## Finding the number of layers that gives GeSe (Pnma) a chosen electron affinity

This section asks what number of layers brings the electron affinity of GeSe (Pnma) to 3.041 eV. A tolerance of 0.020 eV applies, and the calculations use PBE0@PBE in GPAW 26.7.0. The geometries used here come from an earlier relaxation with rev-vdW-DF2. No settings other than 1, 2, 3 and 4 layers can be run.

At 4 layers, the first calculation gives 3.212 eV. The opening run, at an outermost setting, returned a value above the target. All remaining candidates lie on one side of it. The search continues with 3 layers, which gives 3.104 eV. The direction was correct, but the step was too short. The search continues at 2 layers, which yields 3.046 eV. This meets the target of 3.041 eV within the tolerance. Three runs were needed in total.